# Dependence of the band gap of GeSnSe3S (P3m1) on biaxial strain in the (0001) plane

Calculations with r2SCAN+D3(BJ) in VASP are used to determine the biaxial strain in the (0001) plane at which GeSnSe3S (P3m1) has a band gap of 0.309 eV, within 0.007 eV. Because the runs were restricted to -2.4, -1.6, -0.8 and 0 %, intermediate settings are not considered here.

The first run, at 0 %, gives 0.350 eV.

Because the opening run at the extreme end of the range already produced a value above the target, the search could move in one direction only. At −1.6 % the result was 0.266 eV.

The last two runs, joined by a straight line, point to roughly −0.78 %. Since −0.8 % is the nearest setting available, it is calculated next and gives 0.311 eV.

This lies within the tolerance, and the search ends.